**The mean nearest-neighbour distance of VNi2 (Immm) as a function of strain along [010] under uniaxial stress**

I looked for the strain along [010] under uniaxial stress at which VNi2 (Immm) has a mean nearest-neighbour distance of 2.4753 Å, allowing 0.0010 Å either way, and used PBEsol in Quantum ESPRESSO for every run. The settings are limited to -3, -2, -1 and 0 %, so any run has to use one of them.

I began with a run at 0 % and got 2.4871 Å.

The value so far is too high. Since stretching a crystal usually moves its atoms apart, I moved to -2 %, which gave 2.4781 Å.

A linear estimate from the last two runs points to about -2.6 %. I used -3 %, the closest available setting, and it gave 2.4732 Å.

This search ended without a match. -3 % and -2 % are next to each other among the available settings, and their results enclose 2.4753 Å, yet both fall outside the tolerance. I record -3 % as the closest, with 2.4732 Å. Interpolating linearly between them puts the target at about -2.6 %.

Here is the complete list of runs, in the sequence in which I made them:

| strain (%) | mean nearest-neighbour distance (Å) |
|---|---|
| 0 | 2.4871 |
| -2 | 2.4781 |
| -3 | 2.4732 |